At which strain along [11-20] under uniaxial stress does the transverse strain of SiSnC2 (P6_3mc) reach −0.29 %, within 0.03 %? We answer this with PBEsol calculations in GPAW. Our calculations admit no settings other than -1.5, -0.75, +0.75 and +1.5 %.

The search opens with a run at +0.75 %. It yields −0.15 %. The value so far is too high. Since a crystal that is stretched in one direction usually shrinks across it, the next run moves to +1.5 %, which gives −0.29 %. Here the result reaches the target of −0.29 % within the tolerance, and the search ends.